We look for the thickness of a film with (010) faces at which Ni3PdSi4 (P2_1/m) has a work function of 4.61 eV. A deviation of up to 0.01 eV is accepted. Each run is an r2SCAN calculation with the unnamed plane-wave code. The crystal structures were relaxed beforehand with PBE. Runs are only possible at 3.4, 5.1, 6.8 and 8.5 Å.

We start at 3.4 Å. The result is 4.58 eV. The opening run used one end of the settings. Its value is below what we want. Only the settings on one side can help now. With 6.8 Å, the result is 4.73 eV. The runs at 3.4 Å and 6.8 Å lie on either side of the target. A run at 5.1 Å, between them, gives 4.61 eV. That is close enough to 4.61 eV. We stop after three runs.